We want the density of SnPbBiP (R3m) to be 7.67 g/cm³, give or take 0.05 g/cm³. The setting we change is the pressure. Each run is a PBE calculation in CP2K. Keep the available settings in mind. They are 0, 1, 2, 3 and 4 GPa, and nothing in between.

We start at 1 GPa. The result is 6.94 g/cm³. The last value was too low. Since pressure raises the density, the right move is toward 3 GPa. The result there is 7.44 g/cm³. A straight line through the last two points meets the target at roughly 3.9 GPa. So we try 4 GPa next. The result is 7.65 g/cm³. That is within the tolerance, so the search stops here.

For reference, the table collects every run described so far. They appear in the order they were made.

| pressure (GPa) | density (g/cm³) |
|---|---|
| 1 | 6.94 |
| 3 | 7.44 |
| 4 | 7.65 |